**Matching a target change in volume per atom among point defects in crystals that contain sulfur**

Among 13 point defects in crystals that contain sulfur, we look for one with a change in volume per atom of −3.373 %, within 0.200 %, calculating each candidate separately with PBEsol in GPAW. The table lists the distance to the site's neighbours of each candidate, taken from earlier calculations.

```
candidate,crystal structure,defect,mean distance to neighbours (Å)
Cd6SeS5,Cm,"In-doped, cell of 36 atoms",2.5859
In2CS,P3m1,"12.5% Ti, +1% biaxial strain in the (0001) plane",2.1063
HfSnSe2S2,Cm,25% Cl,2.7440
ZnCd2Te2S,P3m1,"Ga-doped, cell of 24 atoms",2.7034
GaIn3S6,R3,"Sn-doped, cell of 30 atoms",2.6437
GaInS3,R32,"As-doped, cell of 30 atoms",2.6525
CuCSN,R3m,25% Co,1.8481
Zn2Cd2SeS3,P3m1,16.7% P,2.4710
SnS2,Fd-3m,"Se-doped, cell of 24 atoms",2.6841
MgZn2CdS4,Amm2,"Bi-doped, cell of 32 atoms",2.7678
NaLiY2S4,C2/m,25% Hf,2.5823
CdS,zinc blende,"As-doped, cell of 32 atoms",2.5585
Pb4Se3S,R-3m,"Bi-doped, cell of 32 atoms",3.1043
```

Within point defects in crystals that contain sulfur, those with a larger distance to the site's neighbours have mostly shown a larger change in volume per atom in earlier results, and this guides the search. The first candidate is In2CS with 12.5% Ti, and its change in volume per atom comes out as −1.201 %. Since the value is too high, we turn to CuCSN with 25% Co, with a smaller distance to the site's neighbours of 1.8481 Å. The result is −3.244 %. That matches the target of −3.373 %, so this is the crystal that was sought.